The question is which of 11 crystals that contain antimony has a maximum zone-centre phonon frequency without LO shift of 788.9 cm⁻¹, within 20.0 cm⁻¹. The maximum zone-centre phonon frequency without LO shift is calculated for one candidate at a time with MACE-MPA-0+D3(BJ) in MACE. The mean atomic mass of each candidate is already known and is listed below.

| candidate | structure | mean atomic mass (u) |
|---|---|---|
| TaFeSb | half-Heusler | 120 |
| Sb2Te2S | R3m | 106 |
| BiSb3Te6 | Pm | 134 |
| InSb | wurtzite | 118 |
| BiSb3Te5Se | R3m | 129 |
| Nb2PbSb2O9 | I4/mmm | 56 |
| Al7Sb3As4 | R3m | 61 |
| Bi5Sb3Se12 | Pm | 118 |
| In5Sb2As2P | Imm2 | 100 |
| NaSbO3 | P4/mbm | 39 |
| In6SbAs2P3 | Cm | 88 |

For crystals that contain antimony, earlier results suggest that a higher mean atomic mass mostly goes with a lower maximum zone-centre phonon frequency without LO shift, and the choice of candidates follows this. The calculation for BiSb3Te6, the first candidate, gives 171.8 cm⁻¹. That is too low, so the next candidate should have a lower mean atomic mass: NaSbO3, with 39 u. It gives 775.3 cm⁻¹. So this is the crystal that fits the target of 788.9 cm⁻¹. The search ends after two runs.